The question is which strain along [11-20] under uniaxial stress gives Co6WMo (P-6m2) a density of 11.416 g/cm³, with a tolerance of 0.010 g/cm³. MACE-MPA-0 calculations in MACE settle it. Only the settings -2, -1, 0, +1 and +2 % are available for calculation, and no values in between can be run.

The first run, at 0 %, gives 11.358 g/cm³. It is known that stretching a crystal usually lowers its density. Because the current value is too low, the next run used -2 % and obtained 11.477 g/cm³.

A straight line through the last two runs reaches the target at about -1.0 %. The nearest available setting, -1 %, gives 11.417 g/cm³. That result is within the tolerance, and the search stops after three runs.